On the biaxial strain in the (0001) plane required for a given mean nearest-neighbour distance of NaBiS2 (R-3m)

This problem asks for the biaxial strain in the (0001) plane that brings the mean nearest-neighbour distance of NaBiS2 (R-3m) to 2.902 Å, within 0.001 Å. Each run is a PBE calculation in VASP 6.6.1. The settings for which runs can be made are limited to 0, +0.75, +1.5 and +2.25 %. Values between or beyond these cannot be calculated.

At 0 %, the first calculation yields 2.878 Å.

The result so far is too low, and since stretching a crystal usually moves its atoms apart, the setting +1.5 % is the appropriate next step. It gives 2.894 Å.

A linear estimate from the last two results places the target at about +2.25 %. The closest setting available, +2.25 %, gives 2.902 Å.

The result agrees with the target of 2.902 Å within the tolerance, so the search is complete after three runs.